# Finding a crystal with a chosen minimum direct gap among crystals that contain zirconium

We look for a crystal among 15 crystals that contain zirconium whose minimum direct gap is 1.41 eV, to within 0.10 eV. Each candidate is calculated in turn with PBEsol, using VASP. Previous calculations have established the formation energy of each candidate. These values are collected here.

<table>
<tr><th>candidate</th><th>formation energy (eV/atom)</th></tr>
<tr><td>Zr3SiO8 (P2/m)</td><td>−3.2109</td></tr>
<tr><td>Zr4GeO10 (I4/mmm)</td><td>−3.0004</td></tr>
<tr><td>Rb4ZrPtBr12 (P-3m1)</td><td>−1.4433</td></tr>
<tr><td>ZrSiO4 (I4_1/amd)</td><td>−3.2629</td></tr>
<tr><td>ZrSi2GeO8 (I-4m2)</td><td>−2.5726</td></tr>
<tr><td>ZrSiO4 (P2_12_12)</td><td>−2.9772</td></tr>
<tr><td>ZrGeO4 (P4/nbm)</td><td>−2.6585</td></tr>
<tr><td>Zr2HfSiO8 (Pmm2)</td><td>−3.0943</td></tr>
<tr><td>ZrHf2Pb3O9 (Cmmm)</td><td>−2.5955</td></tr>
<tr><td>ZrGeO4 (P2_1/c)</td><td>−2.5470</td></tr>
<tr><td>Zr3Si3N8 (R-3m)</td><td>−1.1424</td></tr>
<tr><td>ZrTiZn2O6 (R3)</td><td>−2.5275</td></tr>
<tr><td>ZrHf2SnO8 (I-42m)</td><td>−3.1216</td></tr>
<tr><td>Zr3HfO8 (C222)</td><td>−3.5498</td></tr>
<tr><td>ZrSiSe4 (I4_1/amd)</td><td>−0.7638</td></tr>
</table>

Among crystals that contain zirconium, a higher formation energy has mostly gone together with a smaller minimum direct gap in earlier results. The search uses this as a guide.

The search begins with ZrSiO4 (P2_12_12). Its calculated minimum direct gap is 3.19 eV. That is above the target, so we choose Rb4ZrPtBr12, whose formation energy of −1.4433 eV/atom is higher. It gives 1.42 eV. This crystal therefore meets the requirement, which completes the search.